For W3MoSe3S5 (Pm) we ask which pressure gives a volume per atom of 18.26 Å³ within 0.10 Å³. The answer comes from a series of rev-vdW-DF2 calculations carried out in VASP. Our choice is restricted to 0, 2, 4, 6 and 8 GPa, because these are the only settings at which a run can be done.

At 0 GPa, the starting point, the result is 19.02 Å³.

The value so far is too high. Since pressure lowers the volume per atom, the next run uses 4 GPa, which gives 17.78 Å³.

A linear estimate from the last two runs puts the target near 2.5 GPa. We run at 2 GPa, the closest available setting, and get 18.29 Å³.

That is within the tolerance, and the search ends here.